The question was which of 11 crystals of 5 elements has a Debye temperature of 607 K, to within 10 K. I calculated the Debye temperature for one candidate at a time with SevenNet-0 in SevenNet 0.13.0. The table below lists each candidate together with its mean atomic mass, known beforehand.

```
candidate      structure  mean atomic mass (u)
ZrTiTaNiSi4           Pm                  61.4
ScAlInBiO6            R3                  49.2
LiAlSiGeO6            C2                  23.1
Cd3Pb3Te3SeS2         Cm                 123.7
Ga2CuAgTeSe3          P1                  84.4
LuScTaNbO8            P2                  51.8
Hf2TiSnC2O2           Pm                  72.4
Li2MgSnSe2S2          Pc                  47.4
MgAlGa3CdO8          R3m                  35.8
Ag2HgGeSe2S2        Fmm2                  88.9
Al3GaIn2P3N3          Cm                  42.9
```

Among crystals of 5 elements, a higher mean atomic mass usually goes with a lower Debye temperature, at least in earlier results. That steered which candidates I picked. I started with ScAlInBiO6, which came out at 411 K. With the result too low, I turned to LiAlSiGeO6, which has a lower mean atomic mass (23.1 u), and obtained 613 K. So this is the crystal in question, and the search ended after two runs.